**Which of the films with (0001) faces had the band gap we wanted**

Among 10 films with (0001) faces, we looked for a crystal whose band gap came to 2.5 eV, to within 0.2 eV, running r2SCAN+rVV10 in the unnamed code for one candidate at a time.

From earlier calculations we already had the mean nearest-neighbour distance of each candidate, listed below.

```
candidate       crystal structure    film  mean nearest-neighbour distance (Å)
HfNi3(0001)                  R-3m  19.0 Å                                 2.51
ScInO3(0001)                  R-3   4.7 Å                                 2.01
Al4CoIr2(0001)               R-3m   6.6 Å                                 2.47
Y2O3(0001)                   R-3c  10.1 Å                                 2.16
ZrFe6Ge4(0001)               R-3m  19.7 Å                                 2.53
MgNiO3(0001)                  R-3   4.5 Å                                 1.86
MgTiO3(0001)                  R-3  18.5 Å                                 1.89
Cu3Ge(0001)              P6_3/mmc  12.5 Å                                 2.55
LiNbO3(0001)                  R-3   4.7 Å                                 1.89
Co3Si(0001)              P6_3/mmc   5.9 Å                                 2.38
```

Earlier work on films with (0001) faces had shown that a larger mean nearest-neighbour distance mostly meant a smaller band gap, so we chose accordingly.

The search began with Co3Si(0001), at 0.0 eV. With the result below the target, we chose ScInO3(0001), which had a smaller mean nearest-neighbour distance at 2.01 Å, and got 2.6 eV. That matched the target of 2.5 eV, and the search ended after two runs.